Among 15 crystals of space group Pm that contain nitrogen, the search looks for a longitudinal speed of sound of 7.926 km/s, allowing 0.100 km/s. Each candidate is calculated separately with SevenNet-l3i5 in SevenNet 0.13.0. The candidates and their known mean atomic masses:

| candidate | mean atomic mass (u) |
|---|---|
| Sc3AlN4 | 27.23 |
| Al2Ga2PN3 | 33.30 |
| AlGa3PN3 | 38.64 |
| Zr2Hf4C3N3 | 81.21 |
| Mg3Zn3W2N8 | 46.80 |
| GaIn3As2N2 | 74.01 |
| Hf4V2C3N3 | 74.49 |
| Al4PN3 | 22.62 |
| Y3AlN4 | 43.72 |
| Zn6WMoN8 | 49.01 |
| Al3GaPN3 | 27.96 |
| Nb2WCN2 | 68.28 |
| AlGaSb2N4 | 49.53 |
| Ta2W3C2N3 | 97.95 |
| HfTiRu2N2 | 76.09 |

Previous results on crystals of space group Pm that contain nitrogen indicate that the longitudinal speed of sound is mostly lower when the mean atomic mass is higher. This trend directs the search. First, Al2Ga2PN3 is calculated. Result: 6.905 km/s. Too low. A crystal with a lower mean atomic mass is chosen, Al4PN3 (22.62 u), and gives 9.007 km/s. Fitting a straight line to the last two points places the target near a mean atomic mass of 28.11 u. Al3GaPN3, with 27.96 u, is nearest among those left and yields 7.899 km/s. This matches 7.926 km/s within the tolerance. The search ends here.